**On the choice of strain along [1-100] under uniaxial stress for a specified electron mean free path at 300 K in Ru (hcp)**

The question is at which strain along [1-100] under uniaxial stress the electron mean free path at 300 K of Ru (hcp) reaches 8.55 nm, within 0.05 nm. It is answered by calculations with PBEsol in the unnamed plane-wave code. At settings other than 0, +1.2, +2.4 and +3.6 %, no runs could be done.

Starting at 0 %, one obtains 9.15 nm. Since the search began at an end of the range and the result there is too high, only one side of the range is left to examine. The calculation at +2.4 % gives 8.54 nm. Since this value satisfies the tolerance, the search terminates after two runs.